Controlling the uniaxial stress of GaInN2 (Pmn2_1) with the strain along [010] under uniaxial stress: a worked exercise

Problem: at which strain along [010] under uniaxial stress does the uniaxial stress of GaInN2 (Pmn2_1) reach 2.0 GPa, within 0.4 GPa? We answer this with calculations using MACE-MPA-0 in MACE. The allowed settings are -2, -1, +1 and +2 %, and no others.

Step 1: run at +2 %. The value is 3.9 GPa.

Physics helps here: more stretching needs more tensile stress. The current value is too high. So we move to +1 %. Its result is 1.9 GPa. The tolerance is met. The search took two runs.